Among 11 crystals that contain titanium, a crystal with a maximum zone-centre phonon frequency without LO shift of 324.59 cm⁻¹ within 20.00 cm⁻¹ is sought. The maximum zone-centre phonon frequency without LO shift is obtained for one candidate after another from rev-vdW-DF2 calculations in CP2K. The table below lists the bulk modulus of each candidate, as known from earlier calculations.

| candidate | bulk modulus (GPa) |
|---|---|
| TiB2 (P6/mmm) | 255 |
| TiS2 (CdI2 type) | 45 |
| TiNbCN (P4/mmm) | 298 |
| TiSnSe4 (C2/m) | 35 |
| ZrTiC2 (P4/mmm) | 235 |
| Hf3TiTe8 (R-3m) | 29 |
| Ti2Si (R-3m) | 103 |
| TiPtSe2S2 (P2/m) | 38 |
| TiSiC2 (P-6m2) | 162 |
| TiAlC2 (P4/mmm) | 217 |
| Ti2Se3S (P3m1) | 41 |

Previous results for crystals that contain titanium suggest that a higher bulk modulus is mostly accompanied by a higher maximum zone-centre phonon frequency without LO shift. The next candidate is chosen on this basis.

A first calculation, for TiSiC2, gives 787.38 cm⁻¹.

With the result too high, a candidate with a lower bulk modulus is selected, namely TiSnSe4 at 35 GPa. It yields 259.72 cm⁻¹.

A linear estimate from the last two results places the target near a bulk modulus of 51 GPa. The closest remaining candidate is TiS2, at 45 GPa. Its result is 365.11 cm⁻¹.

Since the result exceeds the target, the next candidate should have a lower bulk modulus. This is TiPtSe2S2 (38 GPa), which gives 317.73 cm⁻¹.

This is the crystal that was sought, and the search ends.